To pin down the strain along [11-20] under uniaxial stress at which ZrRuN2 (R-3m) had a density of 8.909 g/cm³, within 0.010 g/cm³, a series of PBEsol runs was made in Quantum ESPRESSO. Only a fixed set of settings was available for the simulations: -3, -1.5, 0, +1.5 and +3 %.

At +1.5 %, the starting point, the result was 8.791 g/cm³.

With the current value too low, the search drew on a basic fact: stretching a crystal usually lowers its density. Following it, the next run was made at 0 % and gave 8.849 g/cm³.

The last two runs, joined by a straight line, pointed to roughly -1.6 %. At -1.5 %, the closest setting on offer, the result was 8.904 g/cm³.

At -1.5 %, with 8.904 g/cm³, the target of 8.909 g/cm³ was met. The search took three runs.